The density of states near the Fermi level of NbSe2 (single layer) is to be brought to 1.00 states/eV per atom, within 0.01 states/eV per atom. The required biaxial strain in its plane is found by runs with SCAN, done in GPAW 26.7.0. The runs are limited to 0, +1.2, +2.4 and +3.6 %.

First, 0 % is tried. It gives 0.87 states/eV per atom. Too low a value was returned by the first run. That run had been made at an extreme setting. For this reason the remaining candidates all lie on one side, and +1.2 % is taken next. The result is 0.91 states/eV per atom. A straight line through the last two results points to about +3.9 %. The closest available setting, +3.6 %, gives 1.00 states/eV per atom. This is within the tolerance, and the search ends.